This search looks among 11 crystals that contain aluminium for a minimum direct gap of 1.313 eV, within 0.040 eV, calculating one candidate at a time with LDA in GPAW 26.7.0. Before these calculations, all structures were relaxed with r2SCAN.

For every candidate, the mean atomic mass is known in advance:

| candidate | structure | mean atomic mass (u) |
|---|---|---|
| AlGa2AsP2 | P3m1 | 51 |
| AlInP2 | Pmn2_1 | 51 |
| Al2GaInN4 | Pm | 37 |
| Y2Sc2AlN5 | C2/m | 36 |
| Al4Ga2As3P3 | Pm | 47 |
| AlIn3N4 | P-43m | 53 |
| AlIn3Cu4O8 | P2/m | 47 |
| Sc3Al2BN6 | Amm2 | 24 |
| Al3SbAs2 | Cm | 59 |
| Al3Sb2As | Imm2 | 67 |
| LuYAl2O6 | P2_1/c | 41 |

For crystals that contain aluminium, earlier results indicate that the minimum direct gap is mostly smaller where the mean atomic mass is higher, which informs the choice of candidate.

First, AlIn3Cu4O8 is calculated, giving 0.612 eV.

Y2Sc2AlN5 follows, as its mean atomic mass of 36 u is lower and the last result was too low. The result is 1.016 eV.

The last two results, joined by a straight line, suggest a mean atomic mass near 28 u. Next is Sc3Al2BN6 (24 u), the closest remaining, with 1.325 eV.

This is within the tolerance of the target, so this crystal is the one sought.